For Ta2WMo2C5 (P3m1), the volume per atom depends on the biaxial strain in the (0001) plane. The aim is a volume per atom of 11.120 Å³, within 0.020 Å³. We calculate it with PET-OMAD-S in UPET. Runs are possible at 0, +1, +2 and +3 %, and at no other setting.

A first calculation at 0 % yields 10.636 Å³.
The current value is too low. We recall that stretching a crystal usually gives it more volume. This points to +2 % as the next setting, and the calculation gives 10.958 Å³.
Drawing a straight line through the last two points, we expect the target near +3.0 %. The run at +3 %, the nearest setting, gives 11.123 Å³.
That value falls within the tolerance, and the search stops here.